### Targeting a specified minimum direct gap in CaSe (rock salt) through control of pressure

The question addressed is which pressure brings the minimum direct gap of CaSe (rock salt) to 2.81 eV, within 0.01 eV. Answers are obtained from PBE calculations carried out in CP2K 2026.2. Within this study, a crystal can be evaluated at 0, 2, 4 and 6 GPa only.

Starting at 0 GPa, one obtains 2.98 eV. The initial calculation was made at an extreme setting and produced a value above the target. This leaves only settings on one side, and the search proceeds to 2 GPa, for which the result is 2.92 eV. A linear estimate from the two latest runs gives approximately 5.7 GPa. The nearest available setting is 6 GPa, where the result is 2.81 eV. The run at 6 GPa gives 2.81 eV, which lies within the tolerance. The search thus ends after three runs.